LuH2 (fluorite): finding the biaxial strain in the (111) plane that gives the wanted mean nearest-neighbour distance

I looked for the biaxial strain in the (111) plane that gives LuH2 (fluorite) a mean nearest-neighbour distance of 2.1516 Å, allowing 0.0005 Å either way. The calculations use PBEsol in VASP 6.6.1. The available runs cover -1, -0.5, 0, +0.5 and +1 % and nothing in between.

My first calculation is at 0 %. It gives 2.1490 Å. At this point the value was too low, and it is known that stretching a crystal usually moves its atoms apart. Following that, I tried +1 %, which gave 2.1515 Å. That is close enough, so no further runs were needed.